Search over pressure for a specified volume per atom of K2Sn2Se5 (C2/c)

The question is at which pressure the volume per atom of K2Sn2Se5 (C2/c) reaches 30.6 Å³, within 0.2 Å³. Calculations with r2SCAN in VASP 6.6.1 are used to answer it. It should be recorded that runs were possible at 0, 1.5, 3 and 4.5 GPa and at no other settings.

The first run, at 3 GPa, gave 27.6 Å³.

Since the value so far is too low and pressure lowers the volume per atom, the search continued with 0 GPa. This run gave 30.6 Å³.

This result falls within the accepted tolerance around the target of 30.6 Å³. No further setting was tested.